### AlAs (rock salt): reaching a target lattice parameter a by varying the share of Al replaced by Ga

Search for AlAs (rock salt): at what share of Al replaced by Ga is the lattice parameter a equal to 5.3198 Å, within 0.0030 Å? Each run is an SCAN calculation in VASP 6.6.1. Runs are available only at 0, 25, 50, 75 and 100 %.

Starting at 50 % gives 5.2879 Å.

The result is too low. One point does not give a direction. So the next run is at 100 %, giving 5.3183 Å. This is within the tolerance. The search ends.